Search among 11 crystals that contain silicon for a heat capacity at 300 K of 20.3 J/(K·mol of atoms), tolerance 0.3 J/(K·mol of atoms). Method: r2SCAN in VASP 6.6.1, one candidate per run.

The table lists the known mean atomic mass of each candidate.

<table>
<tr><th>candidate</th><th>mean atomic mass (u)</th></tr>
<tr><td>SiTe2 (I-42d)</td><td>94</td></tr>
<tr><td>ZrMoSi (Pnma)</td><td>72</td></tr>
<tr><td>SiO2 (I-42d)</td><td>20</td></tr>
<tr><td>SiS2 (I-42d)</td><td>31</td></tr>
<tr><td>Cu2HgSiTe4 (I-42m)</td><td>108</td></tr>
<tr><td>Si3SnO8 (Pmmm)</td><td>28</td></tr>
<tr><td>Ni3IrSi8 (Pm-3m)</td><td>49</td></tr>
<tr><td>Si3Pb (Fmm2)</td><td>73</td></tr>
<tr><td>TaPtSi (Pnma)</td><td>135</td></tr>
<tr><td>BaSi2 (P4_332)</td><td>64</td></tr>
<tr><td>SiSe2 (I-42d)</td><td>62</td></tr>
</table>

For crystals that contain silicon, earlier results show a trend: those with a higher mean atomic mass mostly have a higher heat capacity at 300 K. The search uses this.

We start with SiTe2. Result: 23.1 J/(K·mol of atoms). Above target. Next candidate: SiSe2, whose mean atomic mass is lower at 62 u. Result: 22.2 J/(K·mol of atoms). Too high. Next is a crystal with a lower mean atomic mass: Ni3IrSi8, at 49 u. It gives 21.7 J/(K·mol of atoms). The result is above target. We move to a lower mean atomic mass and pick SiS2 (31 u). Result: 20.4 J/(K·mol of atoms). This is the crystal that was looked for. The search ends after four runs.